## Reaching a target density in MnZnSe2 (C2/m) by varying the biaxial strain in the (001) plane

The question: at which biaxial strain in the (001) plane does the density of MnZnSe2 (C2/m) reach 6.33 g/cm³, within 0.01 g/cm³? Calculations with PBEsol in GPAW 26.7.0 answer it. Only the settings -2, -1, 0, +1 and +2 % are open to us.

First run: at 0 %, the result is 6.20 g/cm³. At this point the value is too low. A known fact helps here: stretching a crystal usually lowers its density. It points the search toward -1 %. The value for -1 % is 6.27 g/cm³. By a linear estimate, the target lies at about -1.9 %. The nearest setting available is -2 %, which yields 6.34 g/cm³. That result is close enough to the target of 6.33 g/cm³. The search stops here.